The aim is to find, among 14 films that contain yttrium, a crystal whose surface energy is 1.52 J/m² to within 0.05 J/m². Candidates were calculated one after another using PET-OMAD-S in UPET.

Earlier calculations provide the mean nearest-neighbour distance for every candidate, as given in the following table.

```
candidate      crystal structure   film  mean nearest-neighbour distance (Å)
YAl3N4(010)                   Cm  4.9 Å                               1.8766
YAs(001)               rock salt  8.7 Å                               2.8313
YSn3(111)             Cu3Au type  8.1 Å                               3.1739
YNbSi4(010)                 Amm2  5.5 Å                               2.5500
NaYBi(100)                I4/mmm  9.6 Å                               3.1198
YSe(001)               rock salt  8.5 Å                               2.7687
YAuSn(110)          half-Heusler  4.7 Å                               2.7670
YCu2Si2(100)              I4/mmm  5.9 Å                               2.4394
YTi2S4I(101)              P4/mmm  4.1 Å                               2.3960
YCuAsP(100)               P4/nmm  5.7 Å                               2.5227
YSc2AlN4(010)               C2/m  6.4 Å                               2.0060
YCoO3(11-20)                R-3c  5.3 Å                               1.9328
Y4HfN5(110)                 I4/m  5.3 Å                               2.2090
Y2HfO5(001)                 Cmcm  5.4 Å                               2.0609
```

In earlier results for films that contain yttrium, crystals with a larger mean nearest-neighbour distance have mostly shown a lower surface energy. This observation is used to choose among the candidates. For YCoO3(11-20), the first candidate, the calculated surface energy is 1.22 J/m². The value lies below the target. YAl3N4(010), whose mean nearest-neighbour distance is smaller at 1.8766 Å, is therefore calculated next and gives 1.51 J/m². Since the value is within the tolerance, this crystal is identified as the one sought, and no further candidates need to be examined.